Searching among crystals of two elements for a chosen maximum atomic spin moment

We look for a crystal with a maximum atomic spin moment of 2.3 μB, within 0.1 μB, among 12 crystals of two elements. Each candidate is calculated separately with PBEsol, using FLEUR.

For each candidate, the density of states near the Fermi level has been computed before. The following table lists these values.

```
candidate	structure	DOS within 0.2 eV of the Fermi level (states/eV per atom)
Co2Ni	P4/nmm	1.084
Ni3Pd	P4/mmm	1.581
Co2W	cubic Laves	1.605
TiN	WC type	0.699
MnCu3	Cmmm	0.473
HfCo3	Cu3Au type	1.234
TiFe3	Cu3Au type	1.353
MnRu	CsCl type	0.643
Mn3Fe5	Im-3m	1.181
HfCr	WC type	0.965
Fe2Si	I4/mmm	0.744
FeCu	WC type	0.794
```

In earlier results for crystals of two elements, candidates with a higher density of states near the Fermi level have mostly had a smaller maximum atomic spin moment. This is used here to narrow the choice. We begin with Co2Ni, for which the calculation gives 1.7 μB. To raise the value toward the target, we move to a lower density of states near the Fermi level with FeCu, whose density of states near the Fermi level is 0.794 states/eV per atom. Its result is 2.3 μB. The result falls within the tolerance, so this crystal is the one sought, found after two runs.